We want to find the biaxial strain in the (001) plane that brings the band gap of Ag2PbO2 (C2/c) to 1.53 eV, give or take 0.01 eV, using r2SCAN in GPAW 26.7.0. Runs can be done at -4.5, -3, -1.5 and 0 %, but not at any setting in between or beyond.

At -1.5 %, the first result is 1.48 eV. The value is below the target, but one run alone cannot tell us which way to move. A second run at 0 % gives 1.53 eV. That meets the target: at 0 % the result is 1.53 eV, after two runs in total.